For Mg2Cd3Te5 (R3m) I looked for the strain along [0001] under uniaxial stress that gives a mean nearest-neighbour distance of 2.8051 Å, accepting a deviation of up to 0.0010 Å. The calculations were done with PET-MAD-S 1.6 in UPET. I can run the calculation at -2, -1, 0, +1 and +2 % and at no other setting.

My first setting was -2 %, which gives 2.7990 Å. Status: the value is too low. From physics, stretching a crystal usually moves its atoms apart. I therefore ran 0 % next, which returned 2.8106 Å. The straight line through the last two results meets the target at about -0.9 %. At -1 %, the closest setting, the result is 2.8052 Å. That meets the target within tolerance. I ended the search after three runs.